The target is a minimum direct gap of 4.528 eV (within 0.002 eV) for Y2O3 (P-3m1). Calculations with PBEsol in the unnamed code locate the required biaxial strain in the (0001) plane. The accessible settings are limited to 0, +0.8, +1.6 and +2.4 %.

At 0 %, the initial calculation yields 4.550 eV. Starting from the outermost setting produced a result that was too high. This leaves one side of the range, and +0.8 % is tried next, giving 4.534 eV. Still short of the target after a step in the right direction, the search continues at +1.6 %, yielding 4.524 eV. Between the adjacent settings +0.8 % and +1.6 %, the results enclose the target of 4.528 eV. Neither lies within the tolerance, however. The best available setting is +1.6 %, giving 4.524 eV. A linear estimate puts the target at roughly +1.28 %.